## The band gap across crystals of space group C2/c: finding a match

We search 13 crystals of space group C2/c for a band gap of 1.673 eV, allowing a deviation of 0.080 eV. The calculations, one candidate at a time, use PBE in GPAW 26.7.0. From earlier calculations we know the formation energy of each candidate, and these values are collected in the table that follows.

| candidate | formation energy (eV/atom) |
|---|---|
| PtRu2 | 0.03 |
| Pb3TeSe2 | −0.50 |
| GeSnO3 | −1.41 |
| Al2SiO5 | −2.77 |
| PdP2 | −0.45 |
| SbAsO5 | −1.19 |
| ZrTa2C3 | −0.78 |
| In2AuSn2 | −0.10 |
| Si2Ge | 0.03 |
| Li5ZrP3 | −0.82 |
| Cu2GeO2 | −0.67 |
| CoH2SeO5 | −0.77 |
| TaNb2C3 | −0.65 |

Among crystals of space group C2/c, earlier results show that the band gap is mostly smaller when the formation energy is higher, which gives us a sensible order in which to test the candidates.

We begin the search with In2AuSn2, obtaining a band gap of 0.000 eV. Since we are below the target, the next candidate should have a lower formation energy. We choose Li5ZrP3, whose formation energy is −0.82 eV/atom, and get 0.937 eV. A straight line through the last two results puts the target at a formation energy of about −1.39 eV/atom. Nearest remaining: GeSnO3 (−1.41 eV/atom), which gives 1.282 eV. That falls short of the target, so we move to Al2SiO5, which has a lower formation energy of −2.77 eV/atom. The calculation gives 5.432 eV. No untried candidate has a formation energy between −2.77 eV/atom and −1.41 eV/atom, which is the range that the results so far and the guiding rule point to for the crystal we are after. The search for a crystal meeting the target of 1.673 eV therefore finishes after four runs without a match, and the best result remains that of GeSnO3, at 1.282 eV.